For MgCl2 (CdI2 type), we look for the number of layers at which the band gap equals 5.788 eV within a tolerance of 0.020 eV. The answer is found by running PBE+D3(BJ) calculations in VASP 6.6.1 at several settings. Calculations in this data set can be run only at 1, 2, 3 and 4 layers, and no intermediate settings are available.

A first calculation at 4 layers returns 5.713 eV. The search began at one end of the settings, where the result turned out too low. Only one direction was left open after that, and the following run, at 2 layers, gave 5.929 eV.

With the target enclosed by the runs at 2 layers and 4 layers, the search continues at 3 layers, a setting between them, where the result is 5.786 eV. That result lies close enough to the target of 5.788 eV, and no further runs were needed.